### On the thickness of a hydrogen-capped film with (100) faces required for a given electron affinity of SiGe (Pmma)

Calculations with PBE, performed in CP2K, are used to determine the thickness of a hydrogen-capped film with (100) faces at which SiGe (Pmma) attains an electron affinity of 3.219 eV, to within 0.040 eV. The set of settings at which calculations were possible is limited to 4, 7.9, 11.9 and 15.8 Å.

The starting point is 15.8 Å, for which the calculation returns 3.341 eV.

A value that is too high at an extreme setting leaves only one direction open. Accordingly, 11.9 Å was examined next, and it gave 3.201 eV. With this result inside the tolerance, the search is complete after two runs.